I wanted the pressure at which Zn2PI (R3m) has a density of 4.96 g/cm³, to within 0.01 g/cm³. To find it, I ran PBEsol in Quantum ESPRESSO 7.5. Runs are possible at 0, 0.5, 1 and 1.5 GPa and at no other settings.

Starting at 0 GPa, I get 4.81 g/cm³. The result so far is too low. Since pressure raises the density, I moved to 1 GPa, which gives 4.96 g/cm³. This lies within the tolerance, which ends the search after two runs.